A target maximum zone-centre phonon frequency without LO shift among crystals that contain gallium

Here we have 11 crystals that contain gallium, and we want the one whose maximum zone-centre phonon frequency without LO shift is 657 cm⁻¹, give or take 20 cm⁻¹. The maximum zone-centre phonon frequency without LO shift of each candidate gets calculated with MACE-MPA-0 in MACE, one after the other.

Here is the mean nearest-neighbour distance for every candidate, taken from earlier calculations:

```
candidate          mean nearest-neighbour distance (Å)
GaIn2Bi2P (I-4m2)                                 2.70
GaCd2CuTe4 (Cm)                                   2.69
AlGa3In4N8 (P-4)                                  2.01
Sc2Ga2SiO8 (C2/m)                                 1.86
YGaIn2O6 (P-6m2)                                  2.11
GaAuS2 (C2/m)                                     2.45
Ga3SbAsPN2 (Cm)                                   2.13
Ga5SbAs4 (Cm)                                     2.50
AlGa2As3 (I-4m2)                                  2.48
Ga2CuAgO4 (P-6m2)                                 1.98
Y2AlGa2N5 (I4mm)                                  1.99
```

We can lean on earlier results here. For crystals that contain gallium, a larger mean nearest-neighbour distance mostly comes with a lower maximum zone-centre phonon frequency without LO shift. The first candidate is Ga5SbAs4, and it gives 243 cm⁻¹. The result lies below the target. The next candidate therefore has a smaller mean nearest-neighbour distance, namely Ga2CuAgO4 at 1.98 Å, and gives 660 cm⁻¹. Here we have it: this crystal is the one we wanted.